The workflow varies the share of Pt replaced by Ru for Pt (fcc). It stops when the calculated lattice parameter a is within 0.01 Å of 3.77 Å. All runs use PET-OMAD-S in UPET. Calculations are restricted to the settings 0, 25, 50, 75 and 100 %.

The first run is at 0 %. It gives 3.91 Å.

With 25 %, the second run gives 3.88 Å. It is chosen because the first run, made at the end of the range, gave a value that is too high. Only one side of the range was left to search.

More change in the same direction is needed. The next run uses 75 %. It yields 3.80 Å.

The last two results define a straight line. This line meets the target at about 94 %. The next run uses the nearest setting, 100 %, and gives 3.77 Å.

With 3.77 Å, the run at 100 % satisfies the target. No further runs are needed. The search used four runs.